For BeTe (NiAs type), the pressure is sought at which the lattice parameter c equals 5.8374 Å within 0.0200 Å. The search uses HSE06 as implemented in VASP. Calculations can be run only at the following settings: 0, 5, 10 and 20 GPa.

The first run, at 5 GPa, gives 5.8749 Å. The value so far is too high. Since pressure usually shortens the lattice parameters, the next setting lies on the side this indicates, and 10 GPa gives 5.7910 Å. The search ends without a match. Settings 5 GPa and 10 GPa are neighbours, and their results bracket the target of 5.8374 Å, yet both fall outside the tolerance. Of the two, 5 GPa comes closest, with 5.8749 Å, and linear interpolation puts the target at roughly 7.2 GPa.